SrSnO3 (I4/mcm): finding the right biaxial strain in the (100) plane for a target volume per atom

Take SrSnO3 (I4/mcm). Which biaxial strain in the (100) plane gives it a volume per atom of 13.263 Å³, to within 0.050 Å³? We'll find out by running SevenNet-l3i5 in SevenNet 0.13.0. The choices are -3, -1.5, 0, +1.5 and +3 %. Those are the only settings we can run.

The first run is at 0 %, and it gives 13.766 Å³. Right now we are too high. Here is the physics: stretching a crystal usually gives it more volume. That points to −1.5 %. The result is 13.520 Å³. The straight line through the last two results reaches the target near −3.1 %. So next is −3 %, the closest we have. That gives 13.271 Å³. This one is within the tolerance. So we are finished. It took three runs.